**Finding the biaxial strain in the (001) plane at which Si3Ge3SnC (Cm) reaches a chosen density**

The aim here is to find the biaxial strain in the (001) plane at which the density of Si3Ge3SnC (Cm) reaches 4.578 g/cm³, within 0.010 g/cm³. This is done with calculations using PET-MAD-S 1.6 in UPET. It should be kept in mind that runs are possible only at -1.5, 0, +1.5 and +3 %.

The search starts at +1.5 %, where the result is 4.485 g/cm³. The current result is too low. From physics it is known that stretching a crystal usually lowers its density. Following this, the next run used −1.5 % and gave 4.666 g/cm³.

Following a straight line through the last two points, the target should be reached at about 0.0 %. At 0 %, the closest setting available, the result is 4.573 g/cm³. With this value inside the tolerance, the search is finished.